The aim here is to find the strain along [0001] under uniaxial stress at which the density of CuPt (R-3m) equals 16.008 g/cm³ to within 0.020 g/cm³. The calculations use PBEsol as implemented in Quantum ESPRESSO. Calculations are available only at 0, +1.5, +3 and +4.5 %.

A first calculation at +1.5 % yields 15.964 g/cm³. It is known that stretching a crystal usually lowers its density. Given a result that is too low, the search continued with 0 %, which gave 16.077 g/cm³. No available setting meets the tolerance. The results for 0 % and +1.5 %, which are neighbours, bracket the target of 16.008 g/cm³ without reaching it. Of the two, +1.5 % comes closest at 15.964 g/cm³. Linear interpolation places the target at about +0.9 %.